Target: a lattice parameter a of 4.15 Å (tolerance 0.01 Å) for Al2SbAs (P3m1), to be reached by adjusting the share of As replaced by P. Method r2SCAN, code unnamed. Runs are possible at 0, 33.3, 66.7 and 100 % only.

At 66.7 %, the result is 4.13 Å. This is under the target. A second point is needed to see which way to move, so the next run is at 0 %: 4.18 Å.

A linear estimate from the last two runs puts the target near 40 %. The next run is at 33.3 %, the closest setting available, and gives 4.15 Å. This matches the target within tolerance. Three runs in total.